### Matching a target refractive index at 193 nm within crystals of three elements

Among 10 crystals of three elements, the aim is to find one whose refractive index at 193 nm is 2.17, within 0.05. Each candidate is calculated in turn with BEEF-vdW using VASP.

Earlier calculations give the band gap of each candidate, as listed below.

| candidate | structure | band gap (eV) |
|---|---|---|
| ScAgO2 | R-3m | 2.16 |
| AgAuBi8 | C222 | 0.00 |
| CdCN2 | R-3m | 2.34 |
| Sc2Ge2O7 | C2/m | 4.26 |
| Ag4TeSe5 | I4/m | 0.00 |
| Cu4TeSe5 | I4/m | 0.00 |
| SrSiO3 | cubic perovskite | 2.54 |
| SrGeO3 | cubic perovskite | 0.00 |
| AlAgO2 | R-3m | 1.47 |
| ZnCN2 | R-3m | 2.15 |

In earlier results for crystals of three elements, band gap and refractive index at 193 nm have mostly risen together, a larger band gap going with a higher refractive index at 193 nm. This helps decide which candidate to try.

1. For the first candidate, AlAgO2, the result is 0.93.
2. That is too low, so a crystal with a larger band gap comes next: Sc2Ge2O7, whose band gap is 4.26 eV. It gives 2.25.
3. That is too high, so a crystal with a smaller band gap comes next: SrSiO3, whose band gap is 2.54 eV. It gives 2.31.
4. The result for SrSiO3 does not follow the rule of thumb and lies further from the target. Other factors besides the band gap play a part, and the search goes on. Since the value is too high, the search turns to a smaller band gap, choosing ScAgO2 (2.16 eV). It gives 1.70.
5. A linear estimate places the target at a band gap of about 2.45 eV. The nearest candidate still available is CdCN2, with 2.34 eV, and its result is 2.17.

With this result the target is met, and the search among the crystals is complete.